Here the goal is a film height of 1.87 Å for NiPtO4 (single layer), within 0.01 Å, and the setting to vary is biaxial strain in its plane. All runs use PBEsol in Quantum ESPRESSO. The available runs are at 0, +1, +2 and +4 %, and computing at any other setting was not possible.

I began at 0 % and got 1.91 Å. With the first run at the end of the range already too high, the search could only move one way. Running +1 % gave 1.87 Å. With that, the target is met within tolerance and no further runs are needed.